# Tuning the lattice parameter c of MgGa2SiO6 (P-6m2) by pressure

Target: a lattice parameter c of 11.654 Å for MgGa2SiO6 (P-6m2), within 0.010 Å. Calculations with PBE in VASP search over pressure. Runs can be made at 0, 1.5, 3 and 4.5 GPa and at no other settings.

A first calculation at 0 GPa yields 11.856 Å. Because pressure usually shortens the lattice parameters, a value that is too high points to 3 GPa. That setting gives 11.654 Å. The result lies within tolerance, and the search is complete after two runs.